### Finding the biaxial strain in the (11-20) plane that gives CaZnO2 (P3m1) the minimum direct gap we want

We want the biaxial strain in the (11-20) plane at which the minimum direct gap of CaZnO2 (P3m1) reaches 3.23 eV, within 0.01 eV, and we find it with HSE06 calculations in the unnamed code. The structures we start from come out of an earlier relaxation with LDA, not with the method used here. We can only run calculations at -4.5, -3, -1.5 and 0 %, so those are the settings we have to work with.

At 0 %, our first calculation gives 3.35 eV. Starting at an end of the range, we get a value that is too high. That leaves one direction to search in. -1.5 % comes next and gives 3.32 eV. That step goes the right way but not far enough, so we push on to -3 %, which gives 3.28 eV. If we draw a straight line through the last two points, it reaches the target near -4.9 %. We run the closest available setting, -4.5 %, and get 3.24 eV. We hit the target at -4.5 %, with 3.24 eV, after four runs.